**Matching a chosen elastic constant C12 among crystals that contain bismuth: a worked exercise**

The task is to find, among 12 crystals that contain bismuth, a crystal with an elastic constant C12 of 20.7 GPa, within 0.9 GPa. The elastic constant C12 is computed for one candidate after another, using PET-OMAD-S in UPET. Earlier calculations provide one number per candidate, the volume per atom. The table shows them.

| candidate | structure | volume per atom (Å³) |
|---|---|---|
| GaBi | zinc blende | 31.64 |
| AlIn2Bi2P | I-4m2 | 31.35 |
| CsMgBi | P4/nmm | 37.28 |
| In5BiSb4 | I-4m2 | 35.19 |
| In4BiP3 | P-43m | 28.13 |
| CaPb2Bi2 | P-3m1 | 34.55 |
| Zn2SiSnBi4 | I-4 | 31.99 |
| NiBiO3 | R3c | 11.11 |
| Ga5BiSb4 | I-4m2 | 29.11 |
| CaAuBi | half-Heusler | 26.68 |
| Al2Ga5Bi3As4 | R3m | 26.38 |
| MgCuBi | half-Heusler | 21.17 |

Among crystals that contain bismuth, a larger volume per atom mostly goes with a lower elastic constant C12. This is known from earlier results. It helps us choose the next candidate.

The search begins with AlIn2Bi2P, which gives 23.0 GPa. That value is too high. A larger volume per atom should help, so we try GaBi (31.64 Å³). The result is 33.3 GPa. This is unexpected. The result for GaBi is further from the target, although its volume per atom pointed the other way. Other factors besides the volume per atom must matter. We carry on. We are above the target. We therefore move to a larger volume per atom. The candidate CaPb2Bi2 has 34.55 Å³ and gives 39.5 GPa. With CaPb2Bi2, the search took a step backwards. The volume per atom is evidently not the only influence. We keep searching. We are above the target. We therefore move to a larger volume per atom. The candidate CsMgBi has 37.28 Å³ and gives 5.3 GPa. We draw a straight line through the last two results. It reaches the target near a volume per atom of 36.05 Å³. The closest candidate left is In5BiSb4 (35.19 Å³), which gives 20.9 GPa. The tolerance is met. We have found the crystal after five runs.